Which biaxial strain in the (001) plane brings the band gap of BeIBr (Ima2) to 4.79 eV, within 0.01 eV? The answer is sought with r2SCAN+D3(BJ) in the unnamed plane-wave code. Calculations are available only at the following settings: -3.6, -2.4, -1.2 and 0 %.

At 0 %, the result is 4.97 eV. Starting at an extreme setting gave a value above the target. The remaining candidates therefore all lie on one side, and -2.4 % is tried next. The result is 4.86 eV.

A straight line through the last two runs reaches the target at about -3.9 %. The nearest available setting is -3.6 %, which gives 4.79 eV. With this value inside the tolerance, no further runs are needed.